**Finding the biaxial strain in the (001) plane that gives GaCuPCl (I2_12_12_1) a chosen band gap**

The task was to set the biaxial strain in the (001) plane so that GaCuPCl (I2_12_12_1) had a band gap of 0.756 eV, within 0.008 eV. Calculations with PBE in Quantum ESPRESSO answered it. The available settings were -1.5, -1, -0.5 and 0 %. No others could be used.

At 0 %, the first run gave 0.869 eV.

The first run had used the setting at one end of the range. Its result was too high. Only settings on one side were left. The next was −1 %. It gave 0.756 eV. That met the tolerance. The search was over after two runs.